The target is a volume per atom of 14.41 Å³ for Zn (hcp), to within 0.03 Å³. The setting varied is uniaxial strain along x, and each run uses PBEsol in the unnamed code. The data cover the settings -2.5, -2, -1, -0.5, 0, +0.5, +1, +2, +2.5 and +3 % and no others.

A first calculation at 0 % returns 14.14 Å³. The value so far is too low. Since stretching a crystal usually gives it more volume, the next setting is +2.5 %, on the side this points to. It gives 14.49 Å³. Drawing a straight line through the two latest results puts the target near +1.93 %. At +2 %, the nearest setting, the result is 14.42 Å³. That result meets the target of 14.41 Å³ within the tolerance, so no further runs are needed.